At which biaxial strain in the (0001) plane does the mean nearest-neighbour distance of Nb2BiSbS4 (P-3m1) reach 2.5861 Å, within 0.0006 Å? We answer this with PBE calculations in CP2K 2026.2. The choice of setting is limited to -1, -0.5, 0, +0.5 and +1 %.

A first calculation at 0 % yields 2.5817 Å. The current result is too low. It is known that stretching a crystal usually moves its atoms apart. This points to +1 %, which gives 2.5873 Å. The results at 0 % and +1 % bracket the target. We run at +0.5 % and get 2.5844 Å. No available setting meets the target. The results for the neighbouring settings +0.5 % and +1 % bracket 2.5861 Å, but both lie outside the tolerance. +1 % comes closest, at 2.5873 Å. Between the two, a straight line gives about +0.79 %.